# The number of layers that gives MoSeS (Pnma) a chosen minimum direct gap

Runs with LDA in VASP 6.6.1 search for the number of layers that brings the minimum direct gap of MoSeS (Pnma) to 1.584 eV, within 0.009 eV. Geometries were taken from r2SCAN+D3(BJ) relaxations done before these calculations. Runs are possible only at 1, 2, 3 and 4 layers.

Run one: 2 layers, giving 1.525 eV. The value falls short of the target. To find the direction, a second run is made at 4 layers. Result: 1.402 eV. Moving that way was a mistake. A run at 1 layer, on the other side, yields 1.584 eV. Close enough to 1.584 eV. The search stops after three runs.